The aim is to find, among 9 crystals that contain cadmium, one with an effective hole mass of 0.58 mₑ, within 0.02 mₑ. Candidates are calculated one after the other with PBE in CP2K.

Earlier calculations give the minimum direct gap of each candidate:

| candidate | structure | minimum direct gap (eV) |
|---|---|---|
| Zn5CdSe3S3 | P3m1 | 1.10 |
| Mg3Zn4CdS8 | Pm | 2.17 |
| MgCd2WO6 | I4/m | 1.71 |
| MgCdTe2 | P-4m2 | 1.33 |
| BaCd2AsP | P4mm | 0.55 |
| CdSe | wurtzite | 0.52 |
| Nb2ZnCdS7 | C2 | 0.80 |
| CdSnPb4Te6 | P-3m1 | 0.47 |
| CdSe | zinc blende | 0.47 |

Previous results on crystals that contain cadmium indicate that the effective hole mass is mostly larger when the minimum direct gap is larger. This trend directs the search. Run 1: MgCd2WO6, with an effective hole mass of 3.48 mₑ. The result exceeds the target. Next comes CdSnPb4Te6, whose minimum direct gap is smaller at 0.47 eV. Result: 0.13 mₑ. The last two results define a straight line that reaches the target at a minimum direct gap of about 0.64 eV. The next candidate, BaCd2AsP (0.55 eV), gives 0.34 mₑ. This is too low, so the next candidate has a larger minimum direct gap: Nb2ZnCdS7, with 0.80 eV. It gives 0.59 mₑ. The target is met by Nb2ZnCdS7, at 0.59 mₑ, after four runs.